The search looks among 15 crystals of three elements for one with a maximum zone-centre phonon frequency without LO shift of 534 cm⁻¹ ± 30 cm⁻¹. Candidates are calculated one by one with PBEsol in ABINIT. Earlier calculations give the mean nearest-neighbour distance of each candidate, listed below.

| candidate | structure | mean nearest-neighbour distance (Å) |
|---|---|---|
| BaAlGa | P-6m2 | 2.911 |
| Zn2BeS3 | R3m | 2.204 |
| CsSnF3 | cubic perovskite | 2.554 |
| CaSnO3 | cubic perovskite | 2.180 |
| TaNbW2 | F-43m | 2.776 |
| BaLiH3 | cubic perovskite | 2.138 |
| MgGeO2 | R-3m | 2.191 |
| AgNbO3 | cubic perovskite | 2.138 |
| HfSnO4 | Cmmm | 2.071 |
| Rb2PtC2 | P-3m1 | 2.155 |
| AlSb2P3 | I-4m2 | 2.505 |
| ZrPd2Si2 | I4/mmm | 2.469 |
| Al4SbAs3 | I-42m | 2.485 |
| Hf2TiC3 | P-3m1 | 2.245 |
| Ta2PbO6 | P-31m | 2.047 |

The search draws on a trend seen earlier for crystals of three elements: a larger mean nearest-neighbour distance mostly comes with a lower maximum zone-centre phonon frequency without LO shift. For Hf2TiC3, the first candidate, the maximum zone-centre phonon frequency without LO shift comes out at 678 cm⁻¹. To bring the value down, ZrPd2Si2 is chosen for its larger mean nearest-neighbour distance of 2.469 Å. It yields 529 cm⁻¹. This value matches the target of 534 cm⁻¹ within the tolerance, so the search ends with this crystal.